For BiSCl (Pnma), the lattice parameter c is to be brought to 9.22 Å, within 0.03 Å, by varying the pressure. Calculations with r2SCAN+D3(BJ) in VASP supply the values. Results can be obtained at 0, 1.5, 3 and 6 GPa, but not at intermediate settings.

At 0 GPa, the starting point, the result is 9.92 Å. The current result is too high, and pressure usually shortens the lattice parameters. This points to 3 GPa as the next setting. The run there gives 9.46 Å. By a linear estimate from the two most recent runs, the target lies at about 4.6 GPa. At 6 GPa, the nearest available setting, the result is 9.24 Å. This meets the tolerance. The search is complete.

All runs are collected in the following table, in chronological order.

```
pressure (GPa),c (Å)
0,9.92
3,9.46
6,9.24
```